Which biaxial strain in the (0001) plane gives Li2TaNbO6 (R3) a minimum direct gap of 5.450 eV, within 0.004 eV? Each run is an HSE06@PBE calculation in GPAW. Structures were relaxed beforehand with PBE. Only the settings -1.5, -0.75, 0, +0.75 and +1.5 % are open for runs.

Initial setting −1.5 % gives 5.508 eV.

With the first run at one end of the range and its value too high, there is only one direction left to search. −0.75 % comes next and yields 5.495 eV.

Drawing a straight line through the last two results gives about +1.85 %. +1.5 % is the nearest setting and yields 5.426 eV.

The last two points put the target near +0.72 % on a straight line. Run at +0.75 %, the nearest available, gives 5.449 eV.

This meets the target within the tolerance, and no further runs are needed.